To find the pressure at which the lattice parameter c of Cs2AuSbCl6 (P4/mmm) comes to 10.7834 Å (within 0.0300 Å), I did a series of PBEsol calculations with the unnamed plane-wave code. Runs are possible at 0, 1, 2 and 3 GPa and at no setting in between.

The run at 0 GPa came first, with 11.0791 Å.

With the current value too high, and given that pressure usually shortens the lattice parameters, the sensible next step was 1 GPa. It produced 10.7995 Å.

Since that falls inside the tolerance, no further runs were needed. In total it took two runs.